### Finding a crystal with the wanted maximum zone-centre phonon frequency without LO shift among crystals of two elements

To find which of 8 crystals of two elements had a maximum zone-centre phonon frequency without LO shift of 596 cm⁻¹ (tolerance 20 cm⁻¹), I calculated the maximum zone-centre phonon frequency without LO shift candidate by candidate using VASP with r2SCAN. I started from the volume per atom values that earlier calculations had produced for the candidates:

```
candidate             volume per atom (Å³)
HfAl (Cmcm)                         18.706
ReO3 (ReO3 type)                    13.350
FeN (zinc blende)                    9.317
Al2Au (antifluorite)                18.045
Rb2Se (antifluorite)                43.509
Si7Sn (P-4m2)                       21.701
GeSn (wurtzite)                     28.735
MoN (P6_3/mmc)                      10.028
```

I relied on a trend seen in earlier results for crystals of two elements: a larger volume per atom mostly came with a lower maximum zone-centre phonon frequency without LO shift.

My first pick was Al2Au, with a result of 264 cm⁻¹.

Since the value was too low, I went for MoN, with a smaller volume per atom of 10.028 Å³. It came out at 599 cm⁻¹.

The result was within the tolerance, so the search among the crystals ended here after two runs.